For CuBr (zinc blende), we look for the pressure that brings the change in volume per atom to -1.8 %, within 0.1 %. Each setting is calculated with SevenNet-0, using SevenNet. Only the following settings can be run: 0.5, 1, 1.5 and 2 GPa.

We start at 1.5 GPa and obtain -2.6 %. That is lower than wanted, but from one run the direction is unclear. A run at 1 GPa gives -1.8 %. With this, the target -1.8 % is met within the tolerance. The search is complete.